Here the candidates are 13 crystals of three elements, and the target is a band gap of 1.63 eV within 0.20 eV. We compute it with HSE03 in VASP 6.6.1 for one crystal at a time. Each crystal structure was first relaxed with PBE, and the calculations started from these geometries.

The mean atomic mass is already known for every candidate and is listed below.

| candidate | structure | mean atomic mass (u) |
|---|---|---|
| ZrSiO4 | C2 | 30.6 |
| AlGa3P4 | Amm2 | 45.0 |
| Ti2CO6 | C222 | 22.6 |
| AlIn3As4 | P-43m | 83.9 |
| AlGa5N6 | P31m | 38.3 |
| K5NaSe3 | P-62m | 50.6 |
| Li2SiO3 | Cmc2_1 | 15.0 |
| InAlSb2 | P3m1 | 96.3 |
| ZnPbTe2 | R3m | 131.9 |
| Li4TiO4 | Cmcm | 15.5 |
| Ga2InN3 | Imm2 | 49.4 |
| Al4Sb3P | P-43m | 63.0 |
| ScGaN2 | R-3m | 35.7 |

In earlier work on crystals of three elements, crystals with a higher mean atomic mass mostly had a smaller band gap. We rely on this trend, within crystals of three elements, to pick the next candidate. The first candidate is ZrSiO4, and its band gap comes out as 6.07 eV. That is too high, so the next candidate has a higher mean atomic mass: InAlSb2, with 96.3 u. It gives 0.72 eV. Drawing a straight line through the last two results, we expect the target at a mean atomic mass of roughly 85.1 u. We take AlIn3As4 (83.9 u) and obtain 0.58 eV. Against the expected trend, AlIn3As4 takes us further from the target. The mean atomic mass alone does not decide the outcome, and we go on. With the value too low, the next choice is Al4Sb3P, which has a lower mean atomic mass of 63.0 u and gives 1.29 eV. A linear estimate from the last two points suggests a mean atomic mass near 53.0 u. The closest remaining candidate is K5NaSe3, at 50.6 u, which gives 1.76 eV. The search ends here, since this is the crystal we wanted.